The aim is to find the share of Te replaced by Se at which the density of HgTe (zinc blende) comes to 7.784 g/cm³, within 0.009 g/cm³, using r2SCAN calculations in the unnamed plane-wave code. The accessible settings are limited to 0, 25, 50, 75 and 100 %, and no intermediate values can be run.

The search starts at 50 %, which gives 7.768 g/cm³. This is too low, and one run does not show which way to go, so a second run is made at 100 %. It gives 7.853 g/cm³. Since the results at 50 % and 100 % bracket the target, 75 % is tried next and gives 7.811 g/cm³. The search ends without a match. Settings 50 % and 75 % are neighbours, and their results bracket the target of 7.784 g/cm³, yet both fall outside the tolerance. Of the two, 50 % comes closest at 7.768 g/cm³. Linear interpolation places the target at about 59 %.